For Cu2AgSn (Pm), the strain along [010] under uniaxial stress is sought at which the uniaxial stress equals -0.88 GPa to within 0.20 GPa. The uniaxial stress is calculated with PET-MAD-S 1.6 using UPET. It should be recorded that runs were possible at -1.6, -0.8, +0.8 and +1.6 % and at no other settings.

Starting at -1.6 %, the calculation yielded -1.72 GPa.

Given that more stretching needs more tensile stress, a value that is too low indicates on which side the next setting should lie. Accordingly, -0.8 % was chosen and gave -0.89 GPa. The result agrees with the target of -0.88 GPa within the tolerance, so no further runs are needed. The search took two runs.